At which strain along [110] under uniaxial stress does the uniaxial stress of Ta3Si (Pm-3n) reach 3.2 GPa? We allow a tolerance of 0.7 GPa and find the answer with PET-OMat-S calculations in UPET. We cannot choose any setting we like here. The only ones we can run are -3, -1.5, +1.5 and +3 %.

As a starting point we choose −1.5 %, and the calculation gives −3.2 GPa.

Let us use what we know from physics. The current value is too low, and more stretching needs more tensile stress. That points us toward +1.5 %, and the calculation gives 3.0 GPa. That result lies within the tolerance, and we can stop here. The search took two runs.